### Selecting from crystals that contain indium by formation energy

Which of 11 crystals that contain indium has a formation energy of -1.8200 eV/atom, within 0.0600 eV/atom? The formation energy is calculated for one candidate at a time with MACE-MPA-0 in MACE.

Values of the volume per atom are already available for all candidates from earlier calculations and are summarized in the following table.

```
candidate,volume per atom (Å³)
Sc3AlIn3N7 (Cm),11.73
Na5In3O4 (C2/m),19.58
AlInCu2O4 (P-3m1),12.27
Al2In3As5 (Imm2),26.93
InAgS2 (I4/mcm),21.42
InAsO3 (R3m),16.10
Al3InAg2 (Fmm2),19.20
AlInAsP (Cm),24.80
Al3Ga4InP8 (Pm),21.53
La2Sc8AlInN12 (C2/m),12.56
LiInO2 (I4_1/amd),11.35
```

Among crystals that contain indium, a larger volume per atom has mostly gone together with a higher formation energy in earlier results, and the choice of candidates is guided by this.

The search begins with Na5In3O4. Its formation energy is -0.9736 eV/atom. With the result above the target, we continue with La2Sc8AlInN12, whose volume per atom is smaller at 12.56 Å³. It gives -1.4809 eV/atom. This is too high, so a crystal with a smaller volume per atom comes next: LiInO2, whose volume per atom is 11.35 Å³. It gives -1.8512 eV/atom. This crystal matches the target of -1.8200 eV/atom within the tolerance and is the one that was looked for.